The question addressed here is which of 11 nitrogen-doped crystals has a gap between filled and empty levels of 0.760 eV, within 0.040 eV. The gap between filled and empty levels is calculated with PBEsol in VASP 6.6.1 for one candidate at a time.

As a starting point, the table below collects the change in volume per atom of each candidate, as obtained in earlier calculations.

```json
[
  {"candidate": "CdHgTeS", "crystal structure": "R3m", "defect": "N-doped, cell of 28 atoms", "change in volume (%)": -3.5},
  {"candidate": "NiO", "crystal structure": "R-3m", "defect": "N-doped, cell of 28 atoms", "change in volume (%)": -0.7},
  {"candidate": "ZnHgSeS", "crystal structure": "P3m1", "defect": "N-doped, cell of 36 atoms", "change in volume (%)": -3.8},
  {"candidate": "GaAlP2", "crystal structure": "P3m1", "defect": "N-doped, cell of 36 atoms", "change in volume (%)": -3.1},
  {"candidate": "LiAlO2", "crystal structure": "R-3m", "defect": "N-doped, −0.75% biaxial strain in the (0001) plane, cell of 28 atoms", "change in volume (%)": -0.3},
  {"candidate": "GeO2", "crystal structure": "P4_2/mnm", "defect": "N-doped, cell of 24 atoms", "change in volume (%)": 0.9},
  {"candidate": "ZrTi3O8", "crystal structure": "Cm", "defect": "N-doped, cell of 36 atoms", "change in volume (%)": 0.3},
  {"candidate": "HfO2", "crystal structure": "P4_2/nmc", "defect": "N-doped, cell of 24 atoms", "change in volume (%)": 0.7},
  {"candidate": "SnO2", "crystal structure": "P4_2/mnm", "defect": "N-doped, cell of 24 atoms", "change in volume (%)": 1.0},
  {"candidate": "SiO2", "crystal structure": "rutile", "defect": "N-doped, cell of 24 atoms", "change in volume (%)": 0.9},
  {"candidate": "LiBO2", "crystal structure": "P2_1/c", "defect": "N-doped, cell of 32 atoms", "change in volume (%)": 2.0}
]
```

For nitrogen-doped crystals, earlier results indicate that a larger change in volume per atom mostly comes with a larger gap between filled and empty levels. This relation is used to direct the search.

Starting with N-doped CdHgTeS, the calculation gives a gap between filled and empty levels of 0.000 eV. The result is too low, so a candidate with a larger change in volume per atom is needed, and N-doped ZrTi3O8, at 0.3 %, gives 0.761 eV. It follows that this is the crystal being looked for, found after two runs.